The question here is which of 14 hydrogen interstitials in crystals that contain germanium has a defect formation energy of 0.5 eV, within 0.1 eV. The defect formation energy is calculated for one candidate at a time with PBE in the unnamed code. From earlier calculations, the maximum shift of a host atom is available for every candidate. These values appear in the table that follows.

```
candidate   crystal structure                            defect  max. shift of a host atom (Å)
SiGe2Pb                   R3m  H interstitial, cell of 29 atoms                           0.48
LaCu2Ge2               I4/mmm  H interstitial, cell of 26 atoms                           0.13
Si5GeC4                   I-4  H interstitial, cell of 41 atoms                           0.71
SiGe              zinc blende  H interstitial, cell of 55 atoms                           0.47
SiGe5Sn6                   Cm  H interstitial, cell of 25 atoms                           0.56
GeC                  wurtzite  H interstitial, cell of 49 atoms                           0.45
Hf5GeN8                   I-4  H interstitial, cell of 29 atoms                           0.18
TiNbSiGe                   Cm  H interstitial, cell of 33 atoms                           0.22
NiPt3Si3Ge                 Pm  H interstitial, cell of 33 atoms                           0.24
LaYGeO5                    Pc  H interstitial, cell of 33 atoms                           0.85
Ge3N4                    P31c  H interstitial, cell of 29 atoms                           0.25
GeC7                    P-43m  H interstitial, cell of 65 atoms                           0.47
Pd3PtGe4                   Pm  H interstitial, cell of 33 atoms                           0.18
Ni2SiGe                  Pmm2  H interstitial, cell of 33 atoms                           0.28
```

Among hydrogen interstitials in crystals that contain germanium, a larger maximum shift of a host atom has mostly gone with a higher defect formation energy in earlier results, and the choice of candidates follows this. For the H interstitial in Hf5GeN8, the first candidate, the defect formation energy comes out as 0.8 eV. With the value too high, the H interstitial in LaCu2Ge2 follows, having a smaller maximum shift of a host atom of 0.13 Å. It gives 0.5 eV. With this result inside the tolerance, the search among crystals ends after two runs.